Problem: among 13 crystals of two elements, find one with a shear modulus within 4.0 GPa of 28.6 GPa. Method: optB88-vdW, in CP2K, calculating one candidate after another.

Earlier calculations give the volume per atom of each candidate, listed in the table below.

```
candidate           volume per atom (Å³)
WMo (CsCl type)                    15.92
Hf2Pd (I4/mmm)                     19.47
AlAs (zinc blende)                 23.52
OsO3 (ReO3 type)                   13.19
PtP2 (Pa-3)                        16.14
CaS (rock salt)                    23.15
AlSb (zinc blende)                 30.33
LaB6 (Pm-3m)                       10.29
BaB6 (Pm-3m)                       11.21
AuPt (P4/mmm)                      16.85
ScAg (CsCl type)                   20.22
Ge3N4 (Fd-3m)                      10.42
NbMo3 (P4/mmm)                     16.46
```

For crystals of two elements, earlier results suggest that the shear modulus tends to be lower when the volume per atom is larger. We let this guide the search.

1. A calculation for WMo comes first and yields 132.7 GPa.
2. This is too high, so we turn to a crystal with a larger volume per atom: AlSb, with 30.33 Å³. It gives 30.3 GPa.

This crystal meets the requirement, and we stop here after two runs.